Sought is a crystal among 8 silicon-doped crystals that contain sulfur whose substitution energy is 2.89 eV (within 0.20 eV). Candidates are calculated one after the other with PBE, using VASP.

For reference, change in volume per atom is listed below for all candidates, taken from calculations made earlier.

```json
[
  {"candidate": "Ag3SbS3", "crystal structure": "R3c", "defect": "Si-doped, cell of 28 atoms", "change in volume (%)": -0.67},
  {"candidate": "Cu3AsS4", "crystal structure": "Pmn2_1", "defect": "Si-doped, cell of 32 atoms", "change in volume (%)": -1.17},
  {"candidate": "Ag3AsS4", "crystal structure": "P-43m", "defect": "Si-doped, cell of 32 atoms", "change in volume (%)": -1.27},
  {"candidate": "Hf3As2S3", "crystal structure": "P-62m", "defect": "Si-doped, cell of 24 atoms", "change in volume (%)": -0.59},
  {"candidate": "Cs2TiPS", "crystal structure": "Pmmm", "defect": "Si-doped, cell of 25 atoms", "change in volume (%)": 0.56},
  {"candidate": "AlGaCu2S4", "crystal structure": "I-4", "defect": "Si-doped, cell of 32 atoms", "change in volume (%)": 0.61},
  {"candidate": "AlCuS2", "crystal structure": "I-42d", "defect": "Si-doped, cell of 32 atoms", "change in volume (%)": 0.45},
  {"candidate": "Li2Mg3As2S", "crystal structure": "P4/mmm", "defect": "Si-doped, cell of 32 atoms", "change in volume (%)": 0.16}
]
```

Previous calculations on silicon-doped crystals that contain sulfur mostly show a higher substitution energy for those with a larger change in volume per atom. The search was guided accordingly. For Si-doped Li2Mg3As2S, the first candidate, a substitution energy of 1.90 eV is calculated. Too low a value is found, so the search moves to a larger change in volume per atom. For Si-doped Cs2TiPS, with 0.56 %, 1.24 eV is obtained. The result for Si-doped Cs2TiPS moved away from the target, against the rule of thumb, so the change in volume per atom is not all that counts. The search is continued. Since the value is too low, a larger change in volume per atom is looked for. Si-doped AlGaCu2S4 (0.61 %) is chosen and gives 2.81 eV. With this, the sought crystal is found, and no further candidates were calculated.